So here's the problem: for Si2GeSn (P-4m2), what biaxial strain in the (001) plane gives a density of 4.05 g/cm³, to within 0.01 g/cm³? We'll work it out with GFN1-xTB calculations in tblite 0.8.0. Runs exist for -1.2, 0, +1.2 and +2.4 %. Those are the only settings we can pick from.

Our first setting is 0 %, and it gives 4.12 g/cm³.

The current value is too high. It is known that stretching a crystal usually lowers its density. Following that, the next setting is +2.4 %, with a result of 4.05 g/cm³.

This result is within the tolerance, which ends the search.